Which of 15 crystals of space group P4mm has a density of 8.810 g/cm³, within 0.300 g/cm³? The candidates were calculated one at a time with PBE in VASP to answer this.

The candidates are listed below together with their mean atomic mass, known in advance.

| candidate | mean atomic mass (u) |
|---|---|
| Mg3SeO | 34 |
| BeS | 21 |
| TiHg3Sb2 | 149 |
| NbSnSe4 | 88 |
| TeO | 72 |
| Cd2SnO3 | 65 |
| MgCdO | 51 |
| LiS3 | 26 |
| Sn2H3Br | 53 |
| K3Cd2Os | 89 |
| Al3BN2 | 20 |
| Lu2SiBr2 | 108 |
| SnF3 | 44 |
| W2Ge3 | 117 |
| GaBiSe3 | 103 |

The choice of candidates was guided by a trend seen earlier for crystals of space group P4mm: where the mean atomic mass is higher, the density is mostly higher as well. For Mg3SeO, the first candidate, the calculated density is 2.507 g/cm³. To raise the value, the search moves to a higher mean atomic mass and takes TiHg3Sb2 (149 u), which gives 8.982 g/cm³. This is the crystal the search was looking for, so no further candidates were examined.